It is to be determined at which thickness of a film with (10-10) faces a band gap of 2.42 eV ± 0.03 eV is obtained for ZnO (wurtzite). HSE06@PBE calculations are run in GPAW for this. The crystal structures had been relaxed with PBE before these calculations. No settings other than 5.7, 8.5, 11.4 and 14.2 Å are accessible for the runs.

A first run at 5.7 Å gives 2.96 eV. Too high a value was returned by the first run, made at an extreme setting. This left settings on a single side, of which 8.5 Å was taken next. It gave 2.63 eV. The direction was right, but the step was too short. A run further on, at 11.4 Å, gives 2.50 eV. The value moved toward the target without reaching it. Going further, to 14.2 Å, gives 2.43 eV. The result lies close enough to the target, and no further runs are needed. In total, four runs were made.